One candidate at a time, SCAN runs in GPAW 26.7.0 look for a crystal among 9 crystals that contain gallium with a minimum direct gap of 0.697 eV, within 0.070 eV. Structures come from an earlier relaxation with PBEsol. Each candidate's mean atomic mass is known beforehand and listed below.

\begin{tabular}{lrr}
\hline
candidate & structure & mean atomic mass (u) \\
\hline
AlGa3As2P2 & P3m1 & 56.0 \\
Al4GaP5 & Imm2 & 33.3 \\
GaAgSe2 & I-42d & 83.9 \\
GaInO3 & R3c & 46.5 \\
Al2GaIn2Sb5 & C2 & 96.2 \\
ScGaN2 & R-3m & 35.7 \\
Ga3In5Te8 & C2 & 112.8 \\
YScGaN3 & P3m1 & 40.9 \\
ScGaInN3 & P3m1 & 45.3 \\
\hline
\end{tabular}

Earlier results for crystals that contain gallium show that a higher mean atomic mass mostly goes with a smaller minimum direct gap, which guides the choice. Starting with YScGaN3, the calculated minimum direct gap is 2.243 eV. This is too high. The next candidate should have a higher mean atomic mass. GaAgSe2, at 83.9 u, gives 0.661 eV. With 0.661 eV, GaAgSe2 meets the target of 0.697 eV after two runs.